SevenNet-l3i5 calculations in SevenNet 0.13.0, done one candidate at a time, are used to find which of 11 crystals of the WC type has a volume per atom within 0.2 Å³ of 11.1 Å³. For all candidates, the mean atomic mass is known in advance:

```json
[
  {"candidate": "InN", "mean atomic mass (u)": 64},
  {"candidate": "MnNi", "mean atomic mass (u)": 57},
  {"candidate": "MoC", "mean atomic mass (u)": 54},
  {"candidate": "NiPd", "mean atomic mass (u)": 83},
  {"candidate": "NiCu", "mean atomic mass (u)": 61},
  {"candidate": "CuRu", "mean atomic mass (u)": 82},
  {"candidate": "LiIr", "mean atomic mass (u)": 100},
  {"candidate": "CoNi", "mean atomic mass (u)": 59},
  {"candidate": "AlRh", "mean atomic mass (u)": 65},
  {"candidate": "PtRu", "mean atomic mass (u)": 148},
  {"candidate": "CrC", "mean atomic mass (u)": 32}
]
```

Earlier results for crystals of the WC type show that those with a higher mean atomic mass mostly have a larger volume per atom, and we use this to guide the choice.

MnNi is the first candidate. Its result is 10.8 Å³. Since the result is below the target, the next candidate should have a higher mean atomic mass. We choose NiCu (61 u), which gives 11.2 Å³. That is within the tolerance, so the search ends with this crystal.